# Adjusting shear strain between [110] and [001] to reach a chosen mean nearest-neighbour distance in Ga2SbAs (P-4m2)

The task was to determine at which shear strain between [110] and [001] Ga2SbAs (P-4m2) has a mean nearest-neighbour distance of 2.506 Å to within 0.001 Å. I answered it with LDA runs in SIESTA. Only the settings 0, +1.12, +2.25 and +3.38 % are open to me for calculations.

The first run, at 0 %, gave 2.516 Å.
Because the first result was too high at the extreme setting, only one side of the range is left to search. I took +2.25 % next and obtained 2.509 Å.
From a straight line through the last two runs I expected the target near +3.2 %. The run at +3.38 %, the nearest setting, gave 2.506 Å.
The result lies within the tolerance of the target, so no further runs are needed.